## Matching a wanted shear modulus within crystals of the Cu3Au type: a computational search

This search covers 12 crystals of the Cu3Au type and targets a shear modulus of 66.78 GPa within 3.00 GPa. The shear modulus is calculated for each candidate in turn, with PET-OMat-S in UPET. Earlier calculations provide the following mean nearest-neighbour distances for the candidates.

| candidate | mean nearest-neighbour distance (Å) |
|---|---|
| Ac3La | 3.93 |
| NiAu3 | 2.84 |
| Cd3Ni | 2.95 |
| Ni3Ru | 2.54 |
| ScNi3 | 2.62 |
| Pt3Ru | 2.78 |
| YIn3 | 3.30 |
| Cu3Pd | 2.62 |
| Ni3Cu | 2.49 |
| Mn3Ni | 2.52 |
| Pd3Ru | 2.76 |
| ScGa3 | 2.92 |

Since earlier results for crystals of the Cu3Au type mostly pair a larger mean nearest-neighbour distance with a lower shear modulus, we choose candidates accordingly.

We start with YIn3, which gives 17.97 GPa.

The value is too low, and ScNi3, having a smaller mean nearest-neighbour distance of 2.62 Å, is therefore examined. It gives 66.86 GPa.

This is the crystal we were after, which completes the search.